Adjusting the density of ZnCu2SnO4 (P-3m1) by varying the biaxial strain in the (0001) plane

Here the aim is to adjust the biaxial strain in the (0001) plane until the density of ZnCu2SnO4 (P-3m1) comes within 0.010 g/cm³ of 5.985 g/cm³. Each run is a calculation with rigid-ion Morse in LAMMPS 22 Jul 2025. The available settings are limited to -2.4, -1.6, -0.8 and 0 %, and the answer must be sought among these.

To begin with, we try 0 %, and the result is 5.898 g/cm³. The current value is too low. From physics we expect the following: stretching a crystal usually lowers its density. Following this, we continue with -0.8 % and obtain 5.982 g/cm³. Since this value is close enough to the target of 5.985 g/cm³, the search is complete. It took two runs.